In this example, runs with PBE in VASP 6.6.1 are made at different settings of biaxial strain in the (0001) plane until the volume per atom of SiO2 (P6_222) lies within 0.020 Å³ of 14.148 Å³. The admissible settings are 0, +1, +2 and +3 %, and no values between them are computed.

The search starts at 0 %. The result there is 14.026 Å³. The current value is too low, and stretching a crystal usually gives it more volume. Accordingly, +2 % is chosen next. It gives 14.239 Å³. From a linear estimate based on the last two runs, the target should be reached at roughly +1.1 %. The nearest available setting is +1 %, so the next run is made there. It gives 14.136 Å³. The result lies within the tolerance of the target value, and the search stops after three runs.